The question is which of 9 crystals that contain carbon has a shear modulus of 155 GPa, within 5 GPa. To answer it, the shear modulus is calculated with PBEsol in the unnamed plane-wave code, one candidate after the other.

Below, the formation energy of each candidate is given as found in earlier calculations.

| candidate | formation energy (eV/atom) |
|---|---|
| HfTiWC3 (P3m1) | -0.65 |
| Ta2SiC (Pmm2) | -0.21 |
| MgBe7C4 (P-43m) | -0.03 |
| Nb4CN2 (I-4m2) | -0.97 |
| Ti2VC3 (I4/mmm) | -0.79 |
| TaNbMoC2 (R3m) | -0.50 |
| Al2GeC (P6_3/mmc) | -0.05 |
| YAg2B2C (I4/mmm) | -0.11 |
| TiTaVC3 (Imm2) | -0.72 |

For crystals that contain carbon, earlier results suggest that the formation energy and the shear modulus tend to move in opposite directions. Candidates with a higher formation energy are therefore expected to have a lower shear modulus.

The search begins with YAg2B2C. Its shear modulus is 54 GPa.

The result lies below the target. The next candidate therefore has a lower formation energy: TiTaVC3, at -0.72 eV/atom, which gives 218 GPa.

A linear estimate from the last two results places the target near a formation energy of -0.49 eV/atom. The closest remaining candidate is TaNbMoC2 (-0.50 eV/atom), which yields 151 GPa.

This is the crystal that was sought, and no further candidates need to be checked.